Which strain along [100] under uniaxial stress brings the volume per atom of InAlN2 (P-4m2) to 12.88 Å³, within 0.01 Å³? Calculations with SOGGA11, carried out in VASP, settle this. Calculations can be run only at the settings 0, +1, +2 and +3 %.

The first run, at 0 %, gives 12.80 Å³.

At this stage the value is too low. Because stretching a crystal usually gives it more volume, the search moves to +1 %. The result is 12.84 Å³.

A linear estimate from the last two runs puts the target near +2.0 %. We run at +2 %, the closest available setting, and obtain 12.89 Å³.

The result falls within the tolerance around the target. The search is complete after three runs.